Among 11 crystals that contain oxygen, we looked for one with a band gap of 5.890 eV, allowing 0.200 eV, and evaluated the candidates one by one with G0W0@r2SCAN in VASP. The geometries used here come from earlier relaxations with PBEsol. The mean atomic mass, already known for every candidate, is listed below.

| candidate | structure | mean atomic mass (u) |
|---|---|---|
| NbAlO4 | P2_12_12 | 30.6 |
| AsO2 | C2/c | 35.6 |
| Ba2TiPbO6 | Fm-3m | 62.6 |
| ScNbO4 | Cmmm | 33.6 |
| LiO | P6_3/mmc | 11.5 |
| Li3AlGa2O6 | P-31m | 23.6 |
| LaSO | Cmce | 62.3 |
| Y2O3 | P-3m1 | 45.2 |
| AlGa2Cu3O6 | C2/m | 37.8 |
| Ba2TiSnO6 | Fm-3m | 53.7 |
| Na2AlH4ClO4 | P4/nmm | 14.7 |

Among crystals that contain oxygen, a higher mean atomic mass has mostly gone with a smaller band gap in earlier results, and this guides which candidate to try.

1. The search began with NbAlO4, with a result of 3.872 eV.
2. Too low, so a lower mean atomic mass was needed next. LiO, with a mean atomic mass of 11.5 u, yields 5.833 eV.

The target, 5.890 eV, is thus matched within the tolerance, and the search ends with this crystal after two runs.